At which strain along [110] under uniaxial stress does the mean nearest-neighbour distance of FeNi (P4/mmm) come to 2.4885 Å, within 0.0010 Å? Calculations with PET-OMat-S in UPET 0.3.1 answer the question. The data set contains runs at -3, -2, -1 and 0 % only.

The first run, at 0 %, gives 2.5022 Å.
So far the result is too high. Because stretching a crystal usually moves its atoms apart, the next run uses -2 % and obtains 2.4905 Å.
The value moves toward the target without reaching it. We continue to -3 % and obtain 2.4852 Å.
Between -3 % and -2 % the result passes the target of 2.4885 Å, but both values stay outside the tolerance and no further setting is available. The best result is 2.4905 Å, at -2 %. A straight line through the two results reaches the target at about -2.4 %.